**Search among films that contain nitrogen for a target electron affinity**

The aim was to find which of 14 films that contain nitrogen had an electron affinity of 1.7 eV, within 0.1 eV. The electron affinity was calculated for one candidate at a time with PBEsol+D3(BJ) in GPAW 26.7.0. The crystal structures had been relaxed with PBEsol before these calculations. Before the search, the band gap of each candidate was already known from earlier calculations:

| candidate | crystal structure | film | band gap (eV) |
|---|---|---|---|
| Ga4Sb2AsN(11-20) | – | 8 Å, N at the surface | 0.32 |
| NaLiH4N2(010) | Fdd2 | 6.3 Å | 2.26 |
| CaGeN2(110) | I-42d | 5.7 Å | 1.77 |
| Al2PN(11-20) | R3m | 5.2 Å | 0.77 |
| In2PN(11-20) | P3m1 | 7.6 Å | 0.71 |
| ZnSiN2(11-20) | P3m1 | 6.1 Å | 1.34 |
| Si3N4(0001) | P6_3/m | 4.4 Å | 1.29 |
| Ga2AsN(11-20) | P3m1 | 5.4 Å | 0.56 |
| LiMgN(101) | P4_2/mmc | 11.5 Å | 1.28 |
| BaCSNCl(010) | P2_1/m | 9.1 Å | 3.95 |
| Ga2PN(11-20) | P3m1 | 7.0 Å | 1.12 |
| AlGaPN(11-20) | P3m1 | 5.2 Å | 1.03 |
| Ga3As2N(11-20) | P3m1 | 3.7 Å | 2.10 |
| AlN(110) | zinc blende | 9.3 Å | 2.64 |

Among films that contain nitrogen, a larger band gap mostly went with a smaller electron affinity in earlier results, and the search made use of this.

The first candidate was CaGeN2(110), with an electron affinity of 2.6 eV.

To bring the value down, a larger band gap was needed. AlN(110), with a band gap of 2.64 eV, came next and gave 3.1 eV.

Against expectation from the band gap, the result for AlN(110) moved away from the target. The search continued with other candidates. Being too high, this pointed to a crystal with a larger band gap. The choice was BaCSNCl(010), with 3.95 eV, and it gave 1.8 eV.

This was the crystal that had been looked for, and the search ended after three runs.